Dependence of the band gap of BN (zinc blende) on biaxial strain in the (001) plane

This section determines the biaxial strain in the (001) plane at which the band gap of BN (zinc blende) reaches 4.18 eV, within 0.01 eV, using PBE calculations in Elk 10.4.9. Calculations are available only at the settings -2.4, -1.6, -0.8 and 0 %.

A first calculation at 0 % yields 4.46 eV. The value from the first run, made at the end of the available range, is too high. The search accordingly moves to the settings that remain on one side, beginning with -1.6 %, which gives 4.28 eV. A linear estimate from the last two results places the target near -2.49 %. The closest setting available, -2.4 %, yields 4.18 eV. The result therefore matches the target of 4.18 eV within the tolerance, and no further runs are needed.